## A crystal with the wanted density among crystals of space group P4_2/mnm that contain sulfur

This report tracks a search among 9 crystals of space group P4_2/mnm that contain sulfur for a density of 4.5 g/cm³ within 0.2 g/cm³, using PBEsol in VASP 6.6.1, one candidate per run. For guidance, the table gives the mean atomic mass of every candidate, already known.

```
candidate  mean atomic mass (u)
HgS                      116.33
ZnS                       48.72
MgS                       28.18
WS2                       82.65
BeS                       20.54
CdS                       72.23
TiS2                      37.33
V2MoS6                    43.35
KNiPS4                    36.71
```

For crystals of space group P4_2/mnm that contain sulfur, earlier results link a higher mean atomic mass mostly to a higher density. The next candidate is chosen accordingly.

We start with TiS2. Its density comes out as 3.3 g/cm³. The result is below the target, so the next candidate has a higher mean atomic mass. ZnS, at 48.72 u, gives 4.0 g/cm³. The value falls short, so we choose a higher mean atomic mass. CdS, with 72.23 u, gives 4.6 g/cm³. This crystal is therefore the one looked for. Search complete after three runs.